Which biaxial strain in the (001) plane gives TiO2 (I4_1/amd) a birefringence of -0.075, within 0.002? Calculations with PBE in Quantum ESPRESSO 7.5 settle this. Only -1.2, 0, +1.2 and +2.4 % are available as settings for the runs.

At +1.2 %, the first calculation yields -0.089. Since the value is too low and one point gives no direction, we add a run at +2.4 %, which yields -0.074. With this result inside the tolerance, the search is complete.